The aim here is to find the biaxial strain in the (001) plane at which GaNi2As (Pmc2_1) has a volume per atom of 13.41 Å³, to within 0.02 Å³. The runs were done with PBEsol in VASP 6.6.1. Calculations are available only at the following settings: -2, -1, 0, +1 and +2 %.

The first run, at +1 %, gives 13.29 Å³. The value so far is too low. Since stretching a crystal usually gives it more volume, the next setting to try is +2 %, which gives 13.40 Å³. That meets the target within the tolerance, which ends the search after two runs.